Among 15 crystals that contain phosphorus, one with a band gap within 0.05 eV of 0.44 eV is sought. Calculations are performed with vdW-DF-C09 in SIESTA 5.4.2 for a single candidate at a time. Prior to these calculations, all structures were relaxed with PBE. As a basis for the selection, the table lists the previously known mean atomic mass of each candidate.

| candidate | structure | mean atomic mass (u) |
|---|---|---|
| Al5GaSb4AsP | Pm | 66 |
| Ti2Pb2P3Cl3 | P-6m2 | 71 |
| CoReP | Pnma | 92 |
| Al5GaSb2As3P | Pm | 59 |
| TaNbP2 | P-6m2 | 84 |
| Ni3Sn2PCl | R3m | 69 |
| BP | zinc blende | 21 |
| Al5GaSb3As2P | Pm | 63 |
| TaNb6P7 | R-3m | 68 |
| Al2In2Sb3P | Pmm2 | 85 |
| Al2AsP | P3m1 | 40 |
| BaFe2P2O8 | P-1 | 34 |
| Al5GaAs5P | Pm | 51 |
| Ga5As3P2 | I-4m2 | 64 |
| Al5GaSb5P | Pm | 70 |

For crystals that contain phosphorus, earlier results indicate that the band gap is mostly smaller where the mean atomic mass is higher. This trend is used to choose the next candidate.

1. The search begins with Al5GaAs5P, which gives 1.36 eV.
2. As the result exceeds the target, the next candidate should have a higher mean atomic mass. TaNbP2, at 84 u, is chosen and yields 0.00 eV.
3. Drawing a straight line through the two most recent results, one expects the target at a mean atomic mass of roughly 73 u. Among those left, Ti2Pb2P3Cl3 (71 u) is nearest, and its result is 0.00 eV.
4. As the result falls short of the target, the next candidate should have a lower mean atomic mass. Al5GaSb2As3P, at 59 u, is chosen and yields 0.59 eV.
5. A straight line through the last two results puts the target at a mean atomic mass of about 62 u. Of the remaining candidates, Al5GaSb3As2P comes closest, at 63 u, and gives 0.53 eV.
6. This is too high, so a crystal with a higher mean atomic mass is taken next. The choice is Al5GaSb4AsP, with a mean atomic mass of 66 u, and it gives 0.47 eV.

It is thus the crystal that was sought, and the search ends here.